The question was which of 13 films with (101) faces has an ionisation energy of 4.258 eV, within 0.100 eV. The ionisation energy was calculated with PBEsol in VASP, for one candidate at a time.

The table below gives the mean nearest-neighbour distance for each candidate, as obtained in earlier calculations.

\begin{tabular}{lrrr}
\hline
candidate & crystal structure & film & mean nearest-neighbour distance (Å) \\
\hline
InTlSe2(101) & I4/mcm & 5.2 Å & 2.7554 \\
GeO2(101) & rutile & 9.7 Å & 1.8155 \\
HfO2(101) & – & 9 Å, O at the surface & 2.0640 \\
ZrGeO4(101) & I4\_1/a & 4.4 Å & 1.7988 \\
ZnIn2Se4(101) & I-42m & 15.3 Å & 2.4813 \\
TlS(101) & I4/mcm & 7.7 Å & 2.5588 \\
BaZn2As2(101) & I4/mmm & 11.7 Å & 2.6595 \\
NaInTe2(101) & I4/mcm & 5.4 Å & 2.8918 \\
NaReO4(101) & I4\_1/a & 9.8 Å & 1.8554 \\
WO3(101) & P4/ncc & 6.6 Å & 1.7887 \\
NiS(101) & P4\_2/mmc & 8.5 Å & 2.1197 \\
Na4SeS(101) & P4/mmm & 15.3 Å & 2.8355 \\
TeO2(101) & P4\_32\_12 & 8.1 Å & 1.9126 \\
\hline
\end{tabular}

Earlier results for films with (101) faces show that those with a larger mean nearest-neighbour distance mostly have a lower ionisation energy, and this was used to guide the choice of candidates.

1. The search was started with NiS(101), which gave 5.271 eV.
2. Too high a result was obtained, and the next candidate, ZnIn2Se4(101), was picked for its larger mean nearest-neighbour distance of 2.4813 Å. Its result is 5.751 eV.
3. For ZnIn2Se4(101), the result went the wrong way, which shows that the mean nearest-neighbour distance does not decide everything. The search was continued from there. To bring the result down, NaInTe2(101) was taken next, as its mean nearest-neighbour distance of 2.8918 Å is larger. It gave 4.297 eV.

The target of 4.258 eV is met within the tolerance, so this crystal is the one that was sought.